Share of Mo replaced by W as a control on the mean nearest-neighbour distance of Mo3SeS5 (single layer)

We want the mean nearest-neighbour distance of Mo3SeS5 (single layer) at 2.4042 Å, within 0.0004 Å. Calculations with PBEsol in GPAW 26.7.0 tell us which share of Mo replaced by W achieves this. We restrict the search to 0, 33.3, 66.7 and 100 %, since these are the only settings at which a run is possible.

We start with 100 % and obtain 2.4123 Å. Our first choice is the setting at one end of the range, and the result is too high. Only one side is left to search. We continue with 66.7 %, which gives 2.4088 Å. If we draw a straight line through the last two results, it hits the target near 23 %. At 33.3 %, the nearest setting, we obtain 2.4059 Å. A straight line through the last two runs reaches the target at about 14 %. The nearest available setting is 0 %, which gives 2.4040 Å. This result meets the target within the tolerance, and the search ends.

For reference, the table sets out all the runs so far, from first to last.

```
share replaced (%)  mean nearest-neighbour distance (Å)
100                                              2.4123
66.7                                             2.4088
33.3                                             2.4059
0                                                2.4040
```